Which of 8 crystals of space group R3c that contain oxygen has a band gap of 3.3 eV, within 0.1 eV? We calculate the band gap one candidate at a time with PW91 in SIESTA. We start from the formation energy of the candidates, which earlier calculations provide and the following table shows.

<table>
<tr><th>candidate</th><th>formation energy (eV/atom)</th></tr>
<tr><td>ScAlO3</td><td>−3.33</td></tr>
<tr><td>ScBiO3</td><td>−2.42</td></tr>
<tr><td>LiNbO3</td><td>−2.68</td></tr>
<tr><td>LiTaO3</td><td>−2.90</td></tr>
<tr><td>ScInO3</td><td>−2.61</td></tr>
<tr><td>YScO3</td><td>−3.67</td></tr>
<tr><td>AlGaO3</td><td>−2.45</td></tr>
<tr><td>AlBiO3</td><td>−2.11</td></tr>
</table>

Earlier results on crystals of space group R3c that contain oxygen guide the search. In that group, crystals whose formation energy is higher mostly have a smaller band gap.

A first calculation for ScInO3 yields 2.5 eV. That is too low, so we take a crystal with a lower formation energy: LiTaO3, with −2.90 eV/atom. It gives 3.6 eV. A straight line through the last two results places the target at a formation energy of about −2.82 eV/atom. Among the remaining candidates, LiNbO3 comes nearest, with −2.68 eV/atom, and gives 3.3 eV. The result satisfies the target 3.3 eV, so the search ends here. It takes three runs.